The task is to pick out, from 17 crystals that contain selenium, one that has a density of 5.14 g/cm³ within 0.10 g/cm³. We calculate the density for a single candidate at a time with Stillinger-Weber, run in LAMMPS.

Before calculating anything, we collect the known mean atomic mass of every candidate in a table.

```
candidate      structure  mean atomic mass (u)
Zn3CdSe2S2          P3m1                    66
Cd3Hg3Te2SeS3       P31m                   114
Zn3Cd2Te3Se2         R3m                    96
Zn7Se3S4             R3m                    59
Zn2CdSe3            P3m1                    80
Cd10Se9S              Cm                    93
Zn5Te2SeS2          Imm2                    73
Zn8Te5Se2S            Pm                    84
Zn4CdTe3Se2           Cm                    91
ZnCdSe2               Cm                    84
Zn8Hg2Te4SeS5        R3m                    84
Zn4Hg2SeS5          P3m1                    75
ZnHg5Te3Se3           Cm                   141
ZnCd3Se2S2          Cmm2                    78
ZnHg3Se2S2            Cm                   111
Cd2HgSe2S          I-4m2                   103
ZnCd3Se4            P2_1                    90
```

Earlier results for crystals that contain selenium show that those with a higher mean atomic mass mostly have a higher density as well, and we can use this to guide our choice.

1. A first calculation for ZnHg3Se2S2 gives 7.31 g/cm³.
2. This is too high, so we next try a crystal with a lower mean atomic mass: Zn7Se3S4, whose mean atomic mass is 59 u. It gives 4.62 g/cm³.
3. A linear estimate from the last two results gives a mean atomic mass of about 69 u. The closest remaining candidate is Zn3CdSe2S2, at 66 u. The result is 4.90 g/cm³.
4. Estimate by straight line: mean atomic mass ≈ 72 u. Next Zn5Te2SeS2 (73 u): 5.04 g/cm³.

Since this result falls within the tolerance, we have found the crystal that matches 5.14 g/cm³, after four runs.